The aim is the pressure at which BeO (wurtzite) has a shortest interatomic distance of 1.645 Å, to within 0.001 Å. Calculations use r2SCAN in the unnamed plane-wave code. Runs are restricted to -2, -1, 0, 0.3, 0.7, 1.5, 5, 7.5 and 10 GPa, and the search is confined to these settings.

A first run at 0.7 GPa yields 1.641 Å. It is known that pressure usually brings the atoms closer together. Because the current value is too low, the next run used 0 GPa and obtained 1.643 Å. A straight line through the last two runs reaches the target at about −0.70 GPa. The nearest available setting, −1 GPa, gives 1.645 Å. Since the result is within the tolerance, the search ends.